Sought: a crystal among 13 crystals of three elements whose mean nearest-neighbour distance is 2.8168 Å, within 0.0300 Å. The mean nearest-neighbour distance is obtained with PBE in the unnamed plane-wave code, for one candidate at a time.

The candidates are listed below together with their known mean atomic mass.

```
candidate	structure	mean atomic mass (u)
LiSbS3	R3c	45
MgZnSe2	R3m	62
Co4PtGe	P-6m2	84
Ge3TeS2	P-3m1	68
Ti2Nb3N5	R-3m	44
Pd4SiGe3	R3	84
Hg3S2Cl2	I2_13	105
ReMoO6	P2/m	47
LaOs4Bi12	Im-3	200
Rb2SiF6	Fm-3m	35
TaRuO4	Cmmm	58
Ga2InSn3	I-4m2	102
Pd2BiSb	P-6m2	136
```

Earlier results for crystals of three elements show that those with a higher mean atomic mass mostly have a larger mean nearest-neighbour distance. This was used to guide the choice of candidates. The search begins with ReMoO6, which gives 1.8848 Å. With the result too low, LaOs4Bi12 is taken next, as its mean atomic mass of 200 u is higher. It gives 2.7956 Å. The target of 2.8168 Å is matched within the tolerance by this crystal, and the search was closed after two runs.